We searched 12 crystals that contain aluminium for one with a minimum direct gap of 2.25 eV, within 0.10 eV, computing the minimum direct gap of each candidate in turn with PBEsol in VASP.

Earlier calculations provide the volume per atom for the candidates, as summarised in the table.

| candidate | structure | volume per atom (Å³) |
|---|---|---|
| Al2GaInSbAsP2 | Pm | 24.24 |
| YAlSi2O7 | C2 | 10.94 |
| Al4InBN6 | Cm | 10.36 |
| Li2AlInSe4 | I-4 | 24.36 |
| ScAlIn2N4 | P2/m | 11.21 |
| AlCuSeS | P-4 | 19.64 |
| Al8Sb4AsP3 | R3m | 24.97 |
| TaNbAl2O8 | Imm2 | 10.31 |
| BaHfAl2O6 | R32 | 10.79 |
| ZnAlSbTe | R3m | 28.66 |
| Al5Sb2P3 | R3m | 23.74 |
| ScAlIn2N4 | R-3m | 11.18 |

Earlier results for crystals that contain aluminium show that those with a larger volume per atom mostly have a smaller minimum direct gap, which guides the choice among these candidates.

The search began with Al2GaInSbAsP2, with a result of 0.23 eV. The result is under the target, so the next choice was ScAlIn2N4 (P2/m), with its smaller volume per atom of 11.21 Å³. It gives 1.43 eV. Too low, so a smaller volume per atom was needed next. TaNbAl2O8, with a volume per atom of 10.31 Å³, yields 2.26 eV. With this the target of 2.25 eV is met within the tolerance, and this crystal is the answer.